We wish to determine the biaxial strain in the (001) plane for which BAs (zinc blende) has a mean nearest-neighbour distance of 2.061 Å, allowing a tolerance of 0.001 Å. Each trial is a calculation with GFN1-xTB, carried out in tblite 0.8.0. Runs may be carried out at 0, +0.75, +1.5 and +2.25 %, and at no other settings.

We begin at 0 %, which yields 2.039 Å. We know from physics that stretching a crystal usually moves its atoms apart. With the present value too low, the appropriate next setting is +0.75 %, and the calculation there gives 2.046 Å. Drawing a straight line through the two most recent points, we expect the target at roughly +2.36 %. The closest setting we can use is +2.25 %. It gives 2.061 Å. The result therefore meets the target within the tolerance. In total, three runs were needed.